**Finding the pressure at which SiO2 (I-42d) reaches a target volume per atom**

To answer at which pressure the volume per atom of SiO2 (I-42d) reaches 11.727 Å³ within 0.200 Å³, runs with r2SCAN in GPAW 26.7.0 are carried out. Within this work, runs are possible at 0, 2, 4 and 8 GPa and at no other settings.

With 0 GPa as the first setting, the result is 14.881 Å³. It is known that pressure lowers the volume per atom. With the present value too high, the next run therefore uses 4 GPa, which yields 13.023 Å³. A straight line through the last two runs reaches the target at about 6.8 GPa. The nearest available setting is 8 GPa, and it gives 11.761 Å³. This is within the tolerance, so the search ends here.